## Search over thickness of a film with (110) faces for a target mean nearest-neighbour distance of AlN (zinc blende)

The task is to find the thickness of a film with (110) faces at which AlN (zinc blende) has a mean nearest-neighbour distance of 1.83 Å, within 0.01 Å. The calculations use PET-OMat-S in UPET. Runs are possible only at 6.2, 9.3, 12.4 and 15.5 Å.

The first run is at 9.3 Å and gives 1.86 Å. The result lies above the target. The direction is not yet known from a single run. A second run at 12.4 Å gives 1.87 Å.

The direction was wrong, so the next run is at 6.2 Å, on the other side. It gives 1.83 Å. This meets the target of 1.83 Å. The search took three runs.

Below is every run from this search, earliest first.

```json
[
  {"thickness (Å)": 9.3, "mean nearest-neighbour distance (Å)": 1.86},
  {"thickness (Å)": 12.4, "mean nearest-neighbour distance (Å)": 1.87},
  {"thickness (Å)": 6.2, "mean nearest-neighbour distance (Å)": 1.83}
]
```